Calculations with PBE+D3(BJ) in VASP are used to find the biaxial strain in the (010) plane that gives W3MoS8 (Imm2) a density of 7.08 g/cm³, with a tolerance of 0.02 g/cm³. Runs are available at -2, -1, 0, +1 and +2 % and at no intermediate or further settings.

The first calculation is done at 0 % and gives 7.20 g/cm³. The result so far is too high. Since stretching a crystal usually lowers its density, the next run used +2 %, which gave 6.96 g/cm³.

A linear estimate from the last two results gives about +1.0 %. The closest setting that can be used is +1 %, and it gives 7.08 g/cm³. This is within the tolerance, so the search ends after three runs.

The table below lists all runs described above in the order in which they were carried out.

```
strain (%)	density (g/cm³)
0	7.20
2	6.96
1	7.08
```